For 11 films that contain gallium, the ionisation energy is computed candidate by candidate with HSE06@PBE in GPAW until one reaches 5.59 eV within 0.10 eV. The calculations used structures relaxed at the LDA level. For each candidate, the band gap is available from earlier calculations and is given in the table below.

| candidate | crystal structure | film | band gap (eV) |
|---|---|---|---|
| GaN(110) | – | 8 Å, Ga at the surface | 2.872 |
| GaTlSe2(100) | I4/mcm | 15.6 Å | 0.958 |
| Ga3AlN4(010) | Cm | 6.3 Å | 3.418 |
| Y2Ga5In3N10(11-20) | – | 8 Å, Y at the surface | 2.300 |
| GaSb(110) | zinc blende | 17.1 Å | 0.993 |
| Li3AlGa2O6(100) | C2/m | 4.3 Å | 3.923 |
| Al3GaO6(0001) | – | 9 Å, Ga at the surface | 5.685 |
| AlGaO3(001) | C2/m | 11.0 Å | 3.434 |
| Al2GaP3(11-20) | P3m1 | 5.8 Å | 1.155 |
| GaAlAs2(010) | Cm | 11.9 Å | 1.969 |
| Ga2AsP(11-20) | R3m | 7.8 Å | 1.684 |

Previous results for films that contain gallium establish a tendency for the ionisation energy to be higher where the band gap is larger. The search makes use of this.

The search starts with GaSb(110): 4.71 eV. The last value lies below the target. Moving to a larger band gap, GaAlAs2(010) (1.969 eV) is calculated, and 5.58 eV is obtained. This crystal meets the criterion. The search ends after two runs.